Task: among 10 crystals of space group P-3m1, find one with a minimum direct gap of 1.564 eV (tolerance 0.200 eV). Method: HSE06, in VASP, one candidate per run. The geometries used here come from a relaxation with PBE+D3(BJ).

The table gives the known mean atomic mass of each candidate.

| candidate | mean atomic mass (u) |
|---|---|
| ZrHf2Se6 | 102 |
| GeSn3Se6S2 | 81 |
| MgB2Cl8 | 30 |
| ScAl2N3 | 23 |
| Sn3Se4S2 | 82 |
| GaInTe2 | 110 |
| GaInS2 | 62 |
| ZrP2H2O6 | 23 |
| CdI2 | 122 |
| GaInSe2 | 86 |

Among crystals of space group P-3m1, a higher mean atomic mass has mostly gone with a smaller minimum direct gap in earlier results. The choice of candidate follows this trend.

1. The first candidate is MgB2Cl8. Its minimum direct gap: 4.914 eV.
2. Since the last result is too high, the next candidate has a higher mean atomic mass: ZrHf2Se6, at 102 u, giving 1.742 eV.

This meets the target of 1.564 eV, so the search ends with this crystal.